### Screening crystals of space group Cm for a target formation energy

The question is which of 12 crystals of space group Cm reaches a formation energy of -1.328 eV/atom, with a tolerance of 0.070 eV/atom. Candidates are calculated individually with SevenNet-0 in SevenNet. Earlier calculations give the mean nearest-neighbour distance for every candidate, as shown in the following table.

```
candidate    mean nearest-neighbour distance (Å)
W3Mo2C5                                    2.198
Al2GaInN4                                  1.950
AlGa4P5                                    2.380
GeSnSb4Te8                                 2.868
Ga3AlN4                                    1.934
Ga6As5P                                    2.444
TaSi5Ge3C3                                 2.032
AlIn2As3                                   2.579
Zn4CdO5                                    2.023
HfCdO3                                     2.114
Al5InSbAs4P                                2.468
TiSiN2O                                    1.733
```

For crystals of space group Cm, earlier results link a larger mean nearest-neighbour distance with a higher formation energy in most cases. Candidates are picked on that basis. GeSnSb4Te8 is calculated first and gives -0.093 eV/atom. The result is too high, so the next candidate has a smaller mean nearest-neighbour distance: AlGa4P5, at 2.380 Å. It gives -0.471 eV/atom. Since the value is above the target, a crystal with a smaller mean nearest-neighbour distance is chosen next. This is Zn4CdO5 (2.023 Å), which gives -1.367 eV/atom. With this result the target of -1.328 eV/atom is met, and the search stops after three runs.